**Selection of films that contain cadmium by maximum atomic spin moment**

Which of 12 films that contain cadmium has a maximum atomic spin moment of 3.06 μB, within 0.09 μB? The maximum atomic spin moment is calculated for one candidate at a time with PBEsol in GPAW.

The table lists the density of states near the Fermi level of each candidate as obtained in earlier calculations.

```
candidate       crystal structure                     film  DOS within 0.2 eV of the Fermi level (states/eV per atom)
CdCoTe2(11-20)                R3m                    6.4 Å                                                      1.012
MnAlCdCu(110)                P4mm                    4.0 Å                                                      0.801
CdCu2O3(001)                    –   7 Å, Cu at the surface                                                      0.827
MnCdCoSi(110)                P4mm                    5.8 Å                                                      0.778
CrCdSe2(11-20)                R3m                    6.2 Å                                                      0.383
MnCdSeS(11-20)                R3m                    5.7 Å                                                      0.378
Mn3Cd2Te5(110)                  –  10 Å, Cd at the surface                                                      0.555
Mn2CdSi(110)               P4/mmm                    5.8 Å                                                      0.857
Mn2CdO3(001)                    –   7 Å, Mn at the surface                                                      0.078
Mn3Cd2S5(001)                   –  12 Å, Cd at the surface                                                      0.432
CrCdTe2(010)                  R3m                    8.9 Å                                                      0.306
MnCdTe2(11-20)              P-3m1                    6.2 Å                                                      0.430
```

For films that contain cadmium, earlier results indicate that the maximum atomic spin moment mostly falls as the density of states near the Fermi level rises: a higher density of states near the Fermi level usually means a smaller maximum atomic spin moment. This informs the selection.

1. For MnCdTe2(11-20), the first candidate, the maximum atomic spin moment comes out as 4.12 μB.
2. Too high, so the search turns to a higher density of states near the Fermi level, choosing MnCdCoSi(110) (0.778 states/eV per atom), which gives 3.11 μB.

It is thus the crystal sought, found after two runs.